## The band gap of crystals that contain calcium: a screening for a specified value

Among 14 crystals that contain calcium, a crystal with a band gap of 4.346 eV, within 0.200 eV, is sought. Candidates are calculated one after another with LDA, using GPAW 26.7.0. Prior to these calculations, the structures had been relaxed with PBEsol. The following table lists the candidates with their previously known mean atomic mass.

| candidate | structure | mean atomic mass (u) |
|---|---|---|
| CaHfO3 | P4mm | 53.3 |
| Ca3BiP | Pmm2 | 72.0 |
| Ca3AsN | Pnma | 41.8 |
| CaZnC2O6 | R-3 | 22.5 |
| CaHfPd10 | P6/mmm | 106.9 |
| K2CaC2O6 | R-3m | 21.7 |
| CaSe | P6_3/mmc | 59.5 |
| Ca2N | R-3m | 31.4 |
| CaMn2Sb2 | P-3m1 | 78.7 |
| CaSnO3 | cubic perovskite | 41.4 |
| CaZn2P2 | P-3m1 | 46.6 |
| SrCaSn2O6 | Fm-3m | 46.1 |
| Ca2Si2As3Br3 | Cm | 60.1 |
| CaMn2Bi2 | P-3m1 | 113.6 |

Earlier results for crystals that contain calcium show that those with a higher mean atomic mass mostly have a smaller band gap. This guides the choice of candidates. The first candidate is Ca2N, with a calculated band gap of 0.000 eV. This is below the target, so a crystal with a lower mean atomic mass is taken next. The choice is K2CaC2O6, whose mean atomic mass is 21.7 u, and it gives 4.243 eV. The result matches the target of 4.346 eV within the tolerance, so this crystal is the one sought, found after two runs.